Screening crystals of space group P-6m2 for a chosen net spin moment per atom

Among 8 crystals of space group P-6m2, one with a net spin moment per atom of 0.256 μB is sought. The tolerance is 0.010 μB. Candidates are calculated one after another with LDA in GPAW with local orbitals. Before these calculations, all structures were relaxed with rev-vdW-DF2.

Previous calculations provide the density of states near the Fermi level of all candidates. The table below lists them.

```
candidate  DOS within 0.2 eV of the Fermi level (states/eV per atom)
ReWSe4                                                           0.6
TaFeSe4                                                          0.7
TaFeS4                                                           0.7
ReMoSe4                                                          0.6
TaFeTe4                                                          0.8
TaReSe2S2                                                        0.8
NbFeSe4                                                          0.7
VMoS4                                                            0.5
```

Among crystals of space group P-6m2, a higher density of states near the Fermi level mostly goes with a larger net spin moment per atom. The search uses this to pick candidates.

The first candidate is NbFeSe4. Its net spin moment per atom comes out as 0.245 μB. The value is below the target. The next candidate should have a higher density of states near the Fermi level. TaFeTe4 has 0.8 states/eV per atom, and it gives 0.261 μB. This value is close enough to the target. No further crystal is checked.